The question is which biaxial strain in the (0001) plane gives Ge2C3 (R3m) a mean nearest-neighbour distance of 1.797 Å, within 0.001 Å. Runs at several settings with rVV10 in the unnamed code answer it. For reference, the available settings are -3, -2, -1 and 0 %, and no others.

We begin at -3 %, which gives 1.794 Å.

The current value is too low. From physics, stretching a crystal usually moves its atoms apart, so the search steps to -2 %. This gives 1.797 Å.

With this, the target of 1.797 Å is reached within the tolerance, and no further runs are needed.